This section follows a search for the pressure at which the density of Re (hcp) equals 21.562 g/cm³ within 0.020 g/cm³, using PBEsol in Quantum ESPRESSO 7.5. The calculations can only be run at the following settings: 0, 2, 4, 6 and 8 GPa.

Our first run is at 0 GPa. It gives 21.243 g/cm³. As pressure raises the density, and the present value is too low, the search moves towards 4 GPa. With this setting we obtain 21.456 g/cm³. The linear estimate from the last two runs is about 6.0 GPa. The nearest available setting is 6 GPa, and there the value is 21.560 g/cm³. With this value inside the tolerance, the search is complete after three runs.